Selecting among crystals with the fcc structure by elastic constant C44

Using PET-OMAD-S in UPET 0.3.1, we calculate the elastic constant C44 of 11 crystals with the fcc structure one by one until a value of 33.1 GPa, within 8.0 GPa, is found.

The following table lists the volume per atom of the candidates, taken from earlier calculations.

| candidate | volume per atom (Å³) |
|---|---|
| Sn | 26.303 |
| Rh | 13.478 |
| Ag | 16.603 |
| Hf | 21.639 |
| Zr | 22.212 |
| Re | 14.606 |
| Cu | 11.319 |
| La | 33.760 |
| Mn | 10.367 |
| Ru | 13.371 |
| Y | 30.785 |

For crystals with the fcc structure, earlier results indicate that the elastic constant C44 is mostly lower where the volume per atom is larger. This trend guides the search.

For Hf, the first candidate, the elastic constant C44 comes out as 56.9 GPa.

Since the result exceeds the target, the next candidate has a larger volume per atom. This is Zr (22.212 Å³), which gives 31.8 GPa.

This crystal meets the target, and no further candidates are examined.